With PBEsol in VASP, the work function of 16 films with (0001) faces is calculated in turn to find one within 0.07 eV of 4.00 eV. For each candidate, the mean nearest-neighbour distance is known from earlier calculations:

| candidate | crystal structure | film | mean nearest-neighbour distance (Å) |
|---|---|---|---|
| Ag(0001) | hcp | 9.5 Å | 2.85 |
| Ru(0001) | hcp | 4.2 Å | 2.51 |
| LiHg3(0001) | – | 7 Å, Hg at the surface | 3.04 |
| Al2Ag3(0001) | – | 12 Å, Al at the surface | 2.82 |
| In2Ni2Au(0001) | – | 10 Å, Au at the surface | 2.53 |
| AlCo2(0001) | – | 7 Å, Co at the surface | 2.42 |
| Sc(0001) | hcp | 7.6 Å | 3.10 |
| Rh(0001) | hcp | 4.3 Å | 2.60 |
| Sc2S2O(0001) | – | 7 Å, S at the surface | 2.32 |
| Zr3CN(0001) | R-3 | 15.8 Å | 2.21 |
| Ag3Au(0001) | P6_3/mmc | 11.8 Å | 2.86 |
| PrY2(0001) | – | 8 Å, Y at the surface | 3.11 |
| CoNi2(0001) | CdI2 type | 6.0 Å | 2.42 |
| Mg3Sn(0001) | P6_3/mmc | 12.9 Å | 3.10 |
| Ti(0001) | hcp | 18.3 Å | 2.77 |
| LaAu3(0001) | P6_3/mmc | 9.4 Å | 2.94 |

For films with (0001) faces, earlier results link a larger mean nearest-neighbour distance to lower values of work function in most cases, which guides the choice of candidate.

Calculated first, Ru(0001) gives 5.15 eV. This is above the target. A candidate with a larger mean nearest-neighbour distance should help, and Sc(0001) has one, at 3.10 Å. Its result is 3.52 eV. Through the last two results, a straight line meets the target near a mean nearest-neighbour distance of 2.93 Å. LaAu3(0001), with 2.94 Å, is closest of those left and gives 3.97 eV. Being close enough to 4.00 eV, this crystal ends the search.